It is to be found which of 13 crystals that contain lithium reaches a density of 17.0 g/cm³ to within 0.2 g/cm³. For this, PBE calculations in Quantum ESPRESSO are run on one candidate at a time.

The mean atomic mass of each candidate is already known and is listed below.

| candidate | mean atomic mass (u) |
|---|---|
| KLi2AuO2 (I4mm) | 47.0 |
| Li2AgBi (Heusler) | 82.7 |
| KLiO (P6_3/mmc) | 20.7 |
| Li6Br3N (Fm-3m) | 29.5 |
| CsLiNb2Se6 (R32) | 79.9 |
| Li8V2SbAsO12 (C2) | 22.8 |
| Li4SO (P4/mmm) | 12.6 |
| LiInO2 (I4_1/amd) | 38.4 |
| LiNbSe3 (R3c) | 67.4 |
| CsLiF2 (P4/mmm) | 44.5 |
| Na2LiSbO4 (P-6m2) | 29.8 |
| Li2TaSbO6 (R3) | 41.3 |
| LiPt3 (Cu3Au type) | 148.0 |

For crystals that contain lithium, it is known from earlier results that a higher mean atomic mass mostly goes with a higher density. Candidates are chosen with this in mind.

A first calculation was made for LiInO2, giving 5.6 g/cm³.

The value is too low. The search moves to a higher mean atomic mass. For LiPt3, with 148.0 u, the result is 16.9 g/cm³.

The target of 17.0 g/cm³ is met by this crystal, so the search is ended here.